### Which of the crystals of space group Cm that contain nitrogen has the wanted band gap?

Here the question is which of 8 crystals of space group Cm that contain nitrogen reaches a band gap of 2.19 eV, give or take 0.09 eV. The band gap is computed for one candidate at a time, with r2SCAN+rVV10 in VASP. The atomic positions and cell shapes had already been relaxed with rev-vdW-DF2, not with the method used for these calculations.

For all candidates, the mean atomic mass is known in advance:

| candidate | mean atomic mass (u) |
|---|---|
| AlB5N6 | 13.8 |
| InB3P2N2 | 29.7 |
| AlGa3Sb2N2 | 63.5 |
| AlB3P2N2 | 18.7 |
| AlBN2 | 16.5 |
| GaB3P2N2 | 24.0 |
| B6PN5 | 13.8 |
| AlB5P2N4 | 16.6 |

For crystals of space group Cm that contain nitrogen, earlier results suggest that the band gap is mostly smaller where the mean atomic mass is higher. We use this as a guide.

First, AlB3P2N2 is calculated, with a result of 0.97 eV.

This is too low, so we move to a crystal with a lower mean atomic mass: AlB5N6, with 13.8 u. It gives 3.10 eV.

We next take AlBN2, whose mean atomic mass of 16.5 u is closest to the linear estimate of 15.9 u from the last two results. It gives 2.21 eV.

This matches the target of 2.19 eV within the tolerance, so this crystal is the one we were looking for, found after three runs.